This search finds the biaxial strain in the (001) plane for which the density of states near the Fermi level of TiWO4 (I-4m2) equals 0.36 states/eV per atom within 0.01 states/eV per atom. Calculations: PBEsol+U, VASP. The available settings are -2, -1, 0, +1 and +2 %. No other settings can be run.

At -1 %, the first run gives 0.29 states/eV per atom. The value is too low, but the direction is not yet known. A second run at -2 % gives 0.27 states/eV per atom. A linear estimate from the last two runs points to about +2.5 %. We run the nearest setting, +2 %, and get 0.39 states/eV per atom. The linear estimate is about +1.0 %. We use +1 %, the nearest setting, and obtain 0.35 states/eV per atom. That is close enough to 0.36 states/eV per atom. The search stops after four runs.

All runs described above are listed here in order.

\begin{tabular}{lr}
\hline
strain (\%) & DOS within 0.2 eV of the Fermi level (states/eV per atom) \\
\hline
-1 & 0.29 \\
-2 & 0.27 \\
2 & 0.39 \\
1 & 0.35 \\
\hline
\end{tabular}